The question to be answered is at which share of Ge replaced by Sn the static permittivity of GeS2 (P4_2/nmc) reaches 9.09, within 0.08. It is answered by calculations with r2SCAN+D3(BJ)-ATM in the unnamed code. The settings at which a calculation may be performed are restricted to 0, 25, 50, 75 and 100 %.

At 100 %, the calculation yields 9.95. The value from the first run, made at a limiting setting, is too high. The search is thus confined to one side, and 75 % is tried next, giving 9.59. Drawing a straight line through the two most recent results places the target at about 40 %. The calculation is carried out at 50 %, the setting closest to this, giving 9.09. At 50 %, a value of 9.09 is found, which meets the target. The search is therefore complete.